### Solution: choosing among crystals that contain zinc by effective electron mass

Here the candidates are 8 crystals that contain zinc, and the target is an effective electron mass of 0.170 mₑ within 0.009 mₑ. We compute it with rSCAN in VASP 6.6.1 for one crystal at a time. The crystal structures had been relaxed with PBEsol before these calculations. The table below lists the minimum direct gap for each candidate, taken from earlier calculations.

| candidate | structure | minimum direct gap (eV) |
|---|---|---|
| Zn2CdTe2Se | I-4m2 | 1.3 |
| Zn3Cd2Te5 | R3m | 1.3 |
| MgZn4Se2S3 | R3m | 2.3 |
| MgZn2Cd2Te5 | Imm2 | 1.6 |
| HfZn2PbO6 | R3 | 2.0 |
| Zn2HgTe2Se | I-4m2 | 0.7 |
| Zn2TeSe | P3m1 | 1.0 |
| ZnGeN2 | R-3m | 1.5 |

Among crystals that contain zinc, a larger minimum direct gap has so far mostly gone with a larger effective electron mass. This guides the choice of the next candidate.

We start with Zn2CdTe2Se and obtain 0.106 mₑ. As the value falls short of the target, the next candidate is chosen with a larger minimum direct gap. This is MgZn2Cd2Te5 (1.6 eV), which yields 0.124 mₑ. With the value too low, the next choice is HfZn2PbO6, which has a larger minimum direct gap of 2.0 eV and gives 0.322 mₑ. So the search finds nothing. Taken together, the results and the search rule say the minimum direct gap of the wanted crystal should lie between 1.6 eV and 2.0 eV. When we check the candidates still left, none lies in that range. For the record, the best result was 0.124 mₑ, for MgZn2Cd2Te5.